Tuning the ionisation energy of CdGeN2 (Pna2_1) by thickness of a film with (010) faces

At which thickness of a film with (010) faces does the ionisation energy of CdGeN2 (Pna2_1) come to 6.347 eV, within 0.002 eV? We answer this with calculations using HSE06 in the unnamed code. Runs are possible only at 3.4, 6.9, 10.3 and 13.7 Å, and the search therefore stays within this set.

Starting at 10.3 Å, we find 6.342 eV. This is too low, and one run does not show which way to go, so we make a second run at 3.4 Å. It gives 6.171 eV. The last step goes the wrong way, so we move to 13.7 Å, on the other side. It gives 6.346 eV. The result meets the target of 6.347 eV within the tolerance, so the search stops here.